**Screening crystals that contain gallium for a target elastic constant C13**

The task is to find, among 10 crystals that contain gallium, one whose elastic constant C13 is 50.0 GPa within 3.0 GPa. Calculations use PET-OMAD-S in UPET 0.3.1, one crystal at a time.

Candidates and their mean nearest-neighbour distance, known from earlier calculations:

```
candidate         mean nearest-neighbour distance (Å)
Y2ScGaN4 (R3m)                                  2.286
Ga2In3N5 (R3m)                                  2.026
GaIn4Sb5 (I-4m2)                                2.775
Ga3B2Sb2P3 (R3m)                                2.241
Y2GaN3 (P-3m1)                                  2.305
BaSrAlGa3 (P3m1)                                2.852
Ga4GeSn3 (I-42m)                                2.695
ScGaAsP (R3m)                                   2.435
Ga3Bi2Sb (P3m1)                                 2.691
Ga2TeS (R-3m)                                   2.712
```

Earlier results show a pattern for crystals that contain gallium. Those with a larger mean nearest-neighbour distance mostly have a lower elastic constant C13, which guides the next pick.

BaSrAlGa3 is run first and yields 17.5 GPa. Too low. Next comes ScGaAsP, with a smaller mean nearest-neighbour distance of 2.435 Å, giving 48.8 GPa. With this result the search is complete: this crystal meets 50.0 GPa.